Which of 13 crystals that contain oxygen has a band gap of 4.7 eV, within 0.2 eV? We calculate the band gap for one candidate at a time, using PBEsol in the unnamed plane-wave code.

We already have the shortest interatomic distance for each candidate from earlier calculations. Here they are.

\begin{tabular}{lrr}
\hline
candidate & structure & shortest distance (Å) \\
\hline
CaIrO3 & Cmcm & 1.958 \\
BiVO4 & I4\_1/a & 1.724 \\
TeO2 & fluorite & 2.305 \\
Nb2O5 & C2/c & 1.804 \\
Nb2O5 & C2/m & 1.783 \\
BiFeO3 & P4mm & 1.811 \\
ZnPbO3 & R3c & 2.021 \\
BaBiO3 & C2/m & 2.135 \\
CdTiO3 & R-3 & 1.879 \\
ZrSiO4 & I4\_1/amd & 1.630 \\
LiNbO3 & R-3 & 1.886 \\
LaAgSO & P4/nmm & 2.359 \\
LaNbO4 & I4\_1/a & 1.866 \\
\hline
\end{tabular}

I used a trend from earlier results for crystals that contain oxygen. In these, a larger shortest interatomic distance mostly comes with a smaller band gap. Our first candidate is Nb2O5 (C2/m), with a calculated band gap of 2.2 eV. This is too low. So we pick a crystal with a smaller shortest interatomic distance: ZrSiO4, with 1.630 Å. It gives 4.7 eV. This result is within the tolerance, so the search is over. This is the crystal we wanted.